The aim is to find the strain along [100] under uniaxial stress giving WMoN2 (Pmm2) a volume per atom of 10.31 Å³, accurate to 0.01 Å³. Each run is a PET-OMat-S calculation in UPET 0.3.1. Any answer must be taken from the settings that can actually be run, which are -2, -1, 0, +1 and +2 %.

Starting at 0 %, the result is 10.26 Å³. The current value is too low. It is known that stretching a crystal usually gives it more volume, so +2 % is the sensible next step. The run at +2 % gives 10.35 Å³. The linear estimate based on the last two results is about +1.1 %, so the next run is at +1 %, the nearest available setting. It gives 10.31 Å³. That is close enough to the target of 10.31 Å³, and the search stops after three runs.

Here is the full list of runs from this section, in the order they were run.

| strain (%) | volume per atom (Å³) |
|---|---|
| 0 | 10.26 |
| 2 | 10.35 |
| 1 | 10.31 |